The aim is to find the biaxial strain in the (001) plane at which ZrTiPb2O6 (P4mm) has a mean nearest-neighbour distance of 2.023 Å, to within 0.001 Å. The runs use PBE in Quantum ESPRESSO. The available settings are -3, -2, -1 and 0 %, and no others.

The first run, at 0 %, gives 2.042 Å. So far the result is too high. We know that stretching a crystal usually moves its atoms apart. That points to −2 %, which gives 2.027 Å.

The last two runs, joined by a straight line, point to about −2.5 %. So the next run is at −3 %, the nearest setting available, and it gives 2.023 Å. That is within the tolerance, so the search stops here.